The aim is an in-plane stress of 5.90 GPa for Pt2SiGe (Pmc2_1), within 0.60 GPa, by changing the biaxial strain in the (001) plane. Each setting was calculated with MACE-MPA-0, using MACE. Keep in mind that we can only run the calculations at -3, -1.5, +1.5 and +3 %, so the answer has to be one of those settings.

At -3 %, the starting point, the result is -6.82 GPa.

The current result is too low, and more stretching needs more tensile stress. Putting those two together, the next setting to try was -1.5 %. It gave -3.38 GPa.

A linear estimate from the last two runs suggests +2.5 %. I ran the nearest available setting, +3 %, and got 5.65 GPa.

That is within the tolerance, so the search stops here.